The target is a band gap of 2.70 eV for Ga2BAs2P (Imm2), with a tolerance of 0.01 eV. The biaxial strain in the (001) plane is varied between runs, each calculated with SOGGA11-X in VASP 6.6.1. All calculations use structures relaxed beforehand with HSE06. At settings other than 0, +1, +2 and +3 %, no runs could be done.

At 0 %, the first calculation yields 2.81 eV. Since the search began at an end of the range and the result there is too high, only one side of the range is left to examine. The calculation at +1 % gives 2.77 eV. A straight line through the last two runs reaches the target at about +2.7 %. The nearest available setting is +3 %, which gives 2.69 eV. With this value the tolerance is met, and the search is complete.